# Adjusting strain along [1-100] under uniaxial stress to reach a chosen Fermi velocity in BaZrS2 (R-3m)

At which strain along [1-100] under uniaxial stress does the Fermi velocity of BaZrS2 (R-3m) come to 3.76 ×10⁵ m/s, within 0.01 ×10⁵ m/s? Calculations with PBE, run in GPAW, are used to settle this. Calculations are limited to a fixed set of settings, namely 0, +0.75, +1.5 and +2.25 %.

A first calculation at 0 % yields 3.90 ×10⁵ m/s.

With the starting setting at the edge of what is available and its result above the target, the search can only proceed in one direction. It moves to +0.75 %, where the calculation returns 3.83 ×10⁵ m/s.

Following a straight line through the previous two runs, the target should lie near +1.50 %. The nearest setting that can be used is +1.5 %, and it yields 3.75 ×10⁵ m/s.

This result lies within the tolerance around the target of 3.76 ×10⁵ m/s, so the search stops here after three runs.